This example asks at which biaxial strain in the (11-20) plane the band gap of MgZnCdO3 (P3m1) equals 1.17 eV, to within 0.01 eV. We answer it by calculations in Quantum ESPRESSO 7.5 with PBE+D3(BJ). Before these calculations, the structures had been relaxed with another method, PBEsol. Calculations are available only at the following settings: -2, -1, 0, +1 and +2 %.

The search begins at 0 %, where the result is 1.14 eV. The result is too low, but one run says nothing about the direction. A second run at +2 % gives 0.94 eV.

The direction was wrong, so we go the other way, to -1 %. The result is 1.17 eV. This is within the tolerance of the target, so the search ends here.